Calculations with PBE in Quantum ESPRESSO were run one candidate at a time to find which of 11 crystals that contain aluminium had a formation energy of −0.9114 eV/atom, within 0.0900 eV/atom.

Before the search began, we collected the volume per atom of each candidate from earlier calculations, as shown in the table.

```
candidate,structure,volume per atom (Å³)
AlInBi2,R-3m,29.22
VAlBi,P3_112,18.79
Al4Rh,R-3m,15.73
AlBiO3,R-3c,11.09
AlIn5N6,Cm,14.99
ZnAl4CdO8,F-43m,10.37
AlInSbAs,P3m1,29.80
Al2In4As3P3,P3m1,25.92
AlCuIr2,P3m1,13.91
YAl2InN4,Pm,13.46
AlGa3Sb4,P3m1,29.97
```

Earlier results for crystals that contain aluminium showed that those with a larger volume per atom mostly had a higher formation energy, and this guided the choice of candidates.

The search began with AlInBi2. Its formation energy was calculated as 0.1170 eV/atom.

With the result too high, we chose VAlBi, whose volume per atom of 18.79 Å³ was smaller. Its calculation gave 0.2237 eV/atom.

VAlBi did not follow the rule of thumb, and its result ended further from the target. The volume per atom therefore did not fully decide the outcome, and we carried on. Since the value was too high, the next candidate had a smaller volume per atom. This was ZnAl4CdO8, with a volume per atom of 10.37 Å³, and it gave −2.4813 eV/atom.

The last two results, joined by a straight line, suggested a volume per atom of about 15.26 Å³. The next run was therefore for AlIn5N6, at 14.99 Å³, and gave −0.1118 eV/atom.

Drawing a straight line through the last two results gave a volume per atom of about 13.43 Å³ for the target. We chose YAl2InN4, whose volume per atom of 13.46 Å³ was nearest among those left, and obtained −0.9405 eV/atom.

With this result close enough to −0.9114 eV/atom, the search among the crystals was complete.